### Tuning the density of NiCu2Se3 (P-6m2) by pressure

I now ask what pressure brings the density of NiCu2Se3 (P-6m2) to 6.235 g/cm³, allowing a tolerance of 0.020 g/cm³. To find out, I carried out a series of PBE calculations in VASP. The available data are limited to the settings 0, 1.5, 3, 4.5 and 6 GPa.

I started the search at 0 GPa, where the value comes out as 5.854 g/cm³.

The value so far is too low. Since pressure raises the density, I move to 3 GPa, which gives 6.089 g/cm³.

The straight line through the previous two results meets the target near 4.9 GPa. I chose 4.5 GPa as the closest setting and obtained 6.195 g/cm³.

The last step went in the right direction but not far enough, so I moved further, to 6 GPa. This gives 6.296 g/cm³.

Since the results for 4.5 GPa and 6 GPa enclose the target of 6.235 g/cm³ and no setting lies between these two, the search cannot go further, although neither result is within the tolerance. A linear estimate puts the target at about 5.1 GPa. The best available setting is 4.5 GPa, with 6.195 g/cm³.

For reference, I collect every run from this section in the following table, in the order in which they were carried out.

| pressure (GPa) | density (g/cm³) |
|---|---|
| 0 | 5.854 |
| 3 | 6.089 |
| 4.5 | 6.195 |
| 6 | 6.296 |